# Search for a target bulk modulus among crystals of space group P4mm that contain tungsten

The aim is to find, among 11 crystals of space group P4mm that contain tungsten, one with a bulk modulus of 184 GPa to within 5 GPa. Candidates are calculated one after another using PET-OMat-S in UPET.

Earlier calculations give the mean nearest-neighbour distance of each candidate, as listed below.

| candidate | mean nearest-neighbour distance (Å) |
|---|---|
| WMoSi2Ge2 | 2.6447 |
| AlNiCuW | 2.5265 |
| NbWSi3Ge | 2.6505 |
| TaNbW2CN3 | 2.1858 |
| TiTaAlW | 2.7678 |
| HfWMo2N2 | 2.1750 |
| TiPtRuW | 2.5971 |
| TaNbW2 | 2.7890 |
| NbCrW2P2 | 2.5356 |
| Hf2WMoN4 | 2.1826 |
| TaCr2WN2 | 2.0819 |

Among crystals of space group P4mm that contain tungsten, a larger mean nearest-neighbour distance has mostly gone with a lower bulk modulus in earlier results. The choice of candidate follows this.

The first candidate is TiTaAlW, with a calculated bulk modulus of 166 GPa. A smaller mean nearest-neighbour distance is needed after this low result, and NbWSi3Ge, at 2.6505 Å, is calculated next, giving 177 GPa. Joining the last two results by a straight line gives a mean nearest-neighbour distance of roughly 2.5759 Å for the target. With a mean nearest-neighbour distance of 2.5971 Å, TiPtRuW is the closest of those left, and its result is 208 GPa. The last two results, on a straight line, point to a mean nearest-neighbour distance near 2.6384 Å. Among the candidates not yet calculated, WMoSi2Ge2 (2.6447 Å) lies nearest and gives 182 GPa. With this value inside the tolerance, the search is complete after four runs.